## Finding the pressure that gives K2S (antifluorite) a chosen density

The question here is at which pressure the density of K2S (antifluorite) reaches 2.101 g/cm³, within 0.020 g/cm³. I answered it with PBEsol calculations in Quantum ESPRESSO. Results can be computed for 0, 1.5, 3 and 6 GPa, but not for any other setting.

The search begins at 0 GPa. Here the result is 1.874 g/cm³. So far the result is too low. Since pressure raises the density, the next setting should be 1.5 GPa. The run with 1.5 GPa gives 1.996 g/cm³.

Following a straight line through the last two points, the target lies near 2.8 GPa. The next run is therefore at 3 GPa. It gives 2.098 g/cm³. This is within the tolerance. The search is complete.

Here are all the runs in the order they were carried out.

```
pressure (GPa)  density (g/cm³)
0                         1.874
1.5                       1.996
3                         2.098
```